We ask at which pressure the lattice parameter c of YTiO3 (P3m1) reaches 5.4883 Å, within 0.0200 Å. PBE calculations in VASP answer this. Calculations are available only at 0, 5, 10 and 20 GPa.

The search begins at 0 GPa, with a result of 5.7705 Å. So far the value is too high. The next setting is 10 GPa, chosen because pressure usually shortens the lattice parameters. It gives 5.4749 Å. The tolerance is met, and the search ends here. An interpolation between the runs places exactly 5.4883 Å at about 9.55 GPa.